Among 13 films that contain tungsten, one with a surface energy of 0.735 J/m² is wanted. Results within 0.100 J/m² count as a match. The surface energy comes from PET-OMat-S calculations in UPET, done for one candidate after another.

Earlier calculations give the mean nearest-neighbour distance for every candidate. We collect them in the following table.

```
candidate       crystal structure    film  mean nearest-neighbour distance (Å)
WMoN2(110)                   I4mm   4.0 Å                                 1.98
TaWMo(010)                   Fmm2   9.2 Å                                 2.72
WN(10-10)               NiAs type   4.9 Å                                 2.12
NbWSi4(100)                  Cmmm   4.6 Å                                 2.54
TiWO5(100)                 Pmn2_1   9.5 Å                                 1.84
IrWO4(010)                   Cmmm  13.4 Å                                 2.00
WGe(001)                    P2_13   7.5 Å                                 2.55
WMo2Si6(001)                 C222  13.2 Å                                 2.52
WMoSi2Ge2(110)               P4mm   7.0 Å                                 2.60
NbWCN(11-20)                 P3m1   5.8 Å                                 2.08
W3Mo2(001)                   C2/m  14.9 Å                                 2.68
Ta2WSi6(001)                 C222  13.0 Å                                 2.55
W2Mo(100)                    C2/m  14.3 Å                                 2.69
```

Among films that contain tungsten, a larger mean nearest-neighbour distance mostly goes with a higher surface energy. This is known from earlier results. It helps us choose the next candidate.

For the first run, I chose WMoSi2Ge2(110). Its calculated surface energy is 1.718 J/m².

The value lies above the target. A crystal with a smaller mean nearest-neighbour distance is therefore next. This is WN(10-10), at 2.12 Å. The result is 0.803 J/m².

This crystal meets the target. No further candidates need to be checked.